The task here is to find the pressure at which B13N2 (R-3m) has a density of 2.70 g/cm³, allowing 0.01 g/cm³ either way. The calculations use PBEsol in VASP. For this question, I am limited to 0, 4, 8 and 16 GPa.

I start with a run at 0 GPa and obtain 2.62 g/cm³.

My result is too low at this point. Since pressure raises the density, the next setting should be 8 GPa. It gives 2.70 g/cm³. The result is close enough to the target, so I end the search after two runs.